A crystal with a bulk modulus of 58 GPa within 4 GPa is sought among 8 crystals of space group I-42m. The calculations, performed one candidate at a time, employ PBE in CP2K.

Earlier calculations provide the formation energy for every candidate, as summarised in the following table.

| candidate | formation energy (eV/atom) |
|---|---|
| Mg4TeSe2S | -1.14 |
| BaSrHf2O6 | -3.42 |
| In4SbAs2P | -0.21 |
| GaCd2CuS4 | -0.62 |
| Al4SbAs2P | -0.45 |
| Al2GaInSb4 | -0.17 |
| BaSrZr2O6 | -3.29 |
| Ga4SbAs2P | -0.32 |

Within crystals of space group I-42m, a higher formation energy has mostly been found together with a lower bulk modulus in previous results, and this observation informs which candidate is examined next.

Calculation of the bulk modulus of BaSrZr2O6, the first candidate, gives 143 GPa. The result being too high, the search proceeds to GaCd2CuS4, whose formation energy of -0.62 eV/atom is higher. It returns 61 GPa. Accordingly, this is the crystal in question, and the search ends here.